### Finding the shear strain ε_xy that gives BAs (zinc blende) the wanted energy above the undeformed crystal

The question here is which shear strain ε_xy gives BAs (zinc blende) an energy above the undeformed crystal of 3.4 meV/atom, within 0.5 meV/atom, and we settled it with PBE calculations in the unnamed code. The available runs are restricted to +0.29, +0.57, +0.86, +1.14, +1.43, +1.71 and +2 %, and intermediate settings were not computed.

Starting at +0.86 %, we obtain 1.9 meV/atom. So far the result is too low. Because the energy rises as the crystal is deformed further, the search continued with +1.43 % and obtained 5.2 meV/atom.

With the target between the values at +0.86 % and +1.43 %, we tried +1.14 %, between the two, which yields 3.3 meV/atom. This meets the target: at +1.14 % the value is 3.3 meV/atom, after three runs in total.